For SiO2 (I-42d), we search for the biaxial strain in the (001) plane that brings the band gap to 5.70 eV, allowing a deviation of 0.01 eV. All runs use PBEsol in Quantum ESPRESSO. Only the following settings are available for runs: -3, -1.5, 0, +1.5 and +3 %.

A first calculation at 0 % yields 5.83 eV.

We are above the target and do not yet know in which direction the value falls, so a second run is made at −1.5 %. It yields 5.90 eV.

A straight line through the last two runs reaches the target at about +2.8 %. The nearest available setting is +3 %, which gives 5.70 eV.

We have reached the target of 5.70 eV within the tolerance, which ends the search.